We want to find the biaxial strain in the (001) plane at which Sc3AlN4 (Cmmm) has an in-plane stress of 4.11 GPa, give or take 0.80 GPa. To find it, we run PBEsol in VASP. The set of possible runs is limited to -1.6, -0.8, +0.8 and +1.6 %.

At -1.6 %, the first calculation comes out at -8.41 GPa. The current value is too low. It is known that more stretching needs more tensile stress. Following that, the next setting is -0.8 %, with a result of -4.15 GPa. If we draw a straight line through the last two runs, it reaches the target at about +0.75 %. The nearest setting we can use is +0.8 %, and that gives 3.74 GPa. This result is within the tolerance, which ends the search.